The question is at which biaxial strain in the (0001) plane the band gap of CrSe2 (P6_3/mmc) reaches 0.63 eV, within 0.02 eV. I answer it with LDA calculations in CP2K. The settings open to me are -2, -1, 0, +1 and +2 %. Nothing in between can be run.

The first run, at +2 %, gives 0.34 eV.

I began at one end of the available settings. The value was too low, so the only settings left to try were on one side, and I continued with 0 %. It gave 0.59 eV.

The direction was right, but the step was too short. The next run is at -2 %, with 0.74 eV.

A linear estimate from the last two points puts the target near -0.5 %. I ran the closest setting, -1 %, and got 0.69 eV.

Conclusion: no available setting gives 0.63 eV within tolerance. The results for -1 % and 0 %, which sit next to each other, fall on either side of it. 0 % comes closest with 0.59 eV. Interpolating linearly between the two, I expect the target at about -0.4 %.